### Matching a required minimum direct gap within a set of crystals of space group P2_1/m

Calculations with LDA in Quantum ESPRESSO 7.5 were run on one candidate at a time to find which of 10 crystals of space group P2_1/m had a minimum direct gap of 2.98 eV, within 0.09 eV. Before these calculations, the structures had been relaxed with PBE+D3(BJ).

The candidates and their known mean atomic mass were as follows.

```
candidate  mean atomic mass (u)
HfS3                      68.67
SnSeS                     76.58
LiHO                       7.98
RbHO                      34.16
NaHO                      13.33
Nb2O5                     37.97
Mo2SeS3                   61.18
W2Se3S                   106.11
CdSnO2                    65.78
ZrS3                      46.85
```

Earlier results for crystals of space group P2_1/m showed that those with a higher mean atomic mass mostly had a smaller minimum direct gap. This guided the choice of candidates. The first candidate was W2Se3S, with a minimum direct gap of 1.10 eV. The value was too low. The search moved to a lower mean atomic mass with Mo2SeS3 (61.18 u), which gave 1.25 eV. Since the last result fell short of the target, NaHO was tried next, as its mean atomic mass of 13.33 u was lower. It gave 3.19 eV. Since the last result exceeded the target, RbHO was tried next, as its mean atomic mass of 34.16 u was higher. It gave 3.01 eV. With a result within the tolerance around the target of 2.98 eV, this crystal was taken as the match after four runs.